At which strain along [0001] under uniaxial stress does the maximum zone-centre phonon frequency without LO shift of ZnS (wurtzite) reach 347 cm⁻¹? A deviation of 1 cm⁻¹ is allowed. The runs use PBEsol in VASP 6.6.1. The settings at which a calculation may be performed are restricted to -3, -2, -1 and 0 %.

The search begins at -1 %. There the value is 342 cm⁻¹. The value is below the target. The direction is not yet known. A second run at 0 % gives 337 cm⁻¹. A straight line through the last two runs reaches the target at about -2.0 %. The nearest available setting is -2 %. It gives 347 cm⁻¹. This is within the tolerance. The search ends here.